At which biaxial strain in the (0001) plane does the volume per atom of YSc2In2N5 (R3m) come to 12.464 Å³, within a tolerance of 0.020 Å³? To answer this, a series of LDA calculations was run in VASP 6.6.1. Calculations are available only at 0, +0.8, +1.6 and +2.4 %, so the answer can be given only in terms of these settings.

The first setting tried is 0 %, which gives 12.063 Å³.

It is established that stretching a crystal usually gives it more volume. As the value found up to this point is too low, the search continued at +1.6 %, where the calculation gave 12.338 Å³.

The last two runs, joined by a straight line, suggest that the target lies at about +2.33 %. The next run therefore uses +2.4 %, the nearest setting available, and gives 12.476 Å³.

This falls within the tolerance around the target of 12.464 Å³, so the search closes after three runs.